Which of these 10 films with (110) faces has a surface energy of 1.9 J/m², within 0.1 J/m²? To find out, I calculate the surface energy for one candidate at a time with LDA in VASP 6.6.1. We already have the mean nearest-neighbour distance of each candidate from earlier calculations. I have listed them here:

```
candidate	crystal structure	film	mean nearest-neighbour distance (Å)
CsCl(110)	CsCl type	14.0 Å	3.41
TaMo4(110)	I4/m	9.9 Å	2.60
BaS(110)	rock salt	4.4 Å	2.91
MnRh(110)	CsCl type	12.5 Å	2.52
GaSb(110)	zinc blende	6.5 Å	2.62
AlP(110)	zinc blende	5.8 Å	2.33
LaMgSi(110)	I4_1md	7.7 Å	2.70
VN(110)	zinc blende	13.8 Å	1.85
RbBr(110)	CsCl type	5.6 Å	3.38
FeNi2Pt(110)	Pmmm	4.1 Å	2.41
```

What helps here is that, for films with (110) faces, earlier results show a larger mean nearest-neighbour distance mostly going with a lower surface energy. I picked candidates on that basis.

I started with CsCl(110), which gave 0.2 J/m². Since the result is below the target, I moved to a smaller mean nearest-neighbour distance and took LaMgSi(110) (2.70 Å), which gave 1.1 J/m². Too low, so the search moved to a smaller mean nearest-neighbour distance. The next candidate, AlP(110) with 2.33 Å, gave 1.1 J/m². The value is too low, so the next choice was VN(110), whose mean nearest-neighbour distance is smaller at 1.85 Å. It came out at 1.9 J/m². That matches the target of 1.9 J/m² within the tolerance, so this is the crystal I was looking for. It took four runs to find it.